Which of these 10 crystals that contain hafnium reaches a mean nearest-neighbour distance of 2.316 Å, to within 0.040 Å? To find out, we run MS2 calculations in VASP, one crystal after another.

For every candidate the mean atomic mass is known in advance, as shown here.

| candidate | structure | mean atomic mass (u) |
|---|---|---|
| MgHf | WC type | 101.4 |
| LuHf | WC type | 176.7 |
| Sr2HfTiO6 | C2/m | 49.8 |
| HfV | WC type | 114.7 |
| Hf2TiPb3O9 | P4/mmm | 78.0 |
| Mg4HfTiO8 | P222_1 | 32.3 |
| HfN | WC type | 96.2 |
| HfC | P6_3mc | 95.3 |
| Hf4CN3 | Pm-3m | 96.0 |
| ZrHfCN | P4/mmm | 73.9 |

The search draws on a trend seen in earlier results for crystals that contain hafnium: a higher mean atomic mass mostly comes with a larger mean nearest-neighbour distance. Our first calculation is for HfC, with a result of 2.161 Å. That is too low, so we move to a crystal with a higher mean atomic mass: MgHf, at 101.4 u. It gives 3.001 Å. We need to come down, so we try Hf4CN3, whose mean atomic mass of 96.0 u is lower. The calculation gives 2.262 Å. Since we fell short, the next choice is HfN, with a higher mean atomic mass of 96.2 u. Its result is 2.279 Å. That matches 2.316 Å within the tolerance, so this crystal is the one, found after four runs.